Let us find the strain along [010] under uniaxial stress at which Ge2SiN4 (Pm) reaches a volume per atom of 11.85 Å³, to within 0.01 Å³. We try settings one at a time, calculating each with UPET at the PET-OMAD-S level. Keep in mind that results can be obtained for -1, 0, +1 and +2 % only, so those are the settings we can check.

Run one is at 0 % and yields 11.72 Å³. The current value is too low, and stretching a crystal usually gives it more volume. Both together point to +1 % as the next setting. Running it gives 11.79 Å³. A linear estimate from the last two runs puts the target at roughly +1.9 %. The nearest setting we can use is +2 %, which gives 11.85 Å³. That is close enough. The setting +2 % gives 11.85 Å³, and the target of 11.85 Å³ is met after three runs.